Using r2SCAN in GPAW 26.7.0, we search for the strain along [11-20] under uniaxial stress that gives SiGe (wurtzite) a volume per atom of 21.705 Å³, within a tolerance of 0.030 Å³. In this set of calculations, runs are possible at -1.2, 0, +1.2 and +2.4 % and nowhere in between.

Starting at 0 %, we obtain 21.436 Å³.

We are too low at the moment. Recall that stretching a crystal usually gives it more volume. Following that, we try +2.4 % next, which gives 21.771 Å³.

The runs at 0 % and +2.4 % fall on either side of the target. A run at +1.2 %, in between, gives 21.604 Å³.

The results for the neighbouring settings +1.2 % and +2.4 % bracket 21.705 Å³, but both fall outside the tolerance. The nearest is +2.4 %, at 21.771 Å³. If we interpolate in a straight line, the target sits at about +1.9 %.